The thickness of a film with (110) faces is sought at which the mean nearest-neighbour distance of Al2RhRu (P4/mmm) comes to 2.5482 Å, to within 0.0001 Å. Runs use r2SCAN with the unnamed plane-wave code. Calculations are available only at 4.2, 6.3, 8.4 and 10.5 Å.

A first calculation at 4.2 Å yields 2.5285 Å. A value below the target at the end of the range leaves only one direction open. The run with 6.3 Å comes next and gives 2.5479 Å. Right direction, not far enough: the next run is at 10.5 Å, giving 2.5496 Å. The target lies between the results at 6.3 Å and 10.5 Å, so 8.4 Å is next. It gives 2.5482 Å. This value is close enough to 2.5482 Å, so no further runs are needed. Total: four runs.

All runs described above are listed below in the order in which they were made.

| thickness (Å) | mean nearest-neighbour distance (Å) |
|---|---|
| 4.2 | 2.5285 |
| 6.3 | 2.5479 |
| 10.5 | 2.5496 |
| 8.4 | 2.5482 |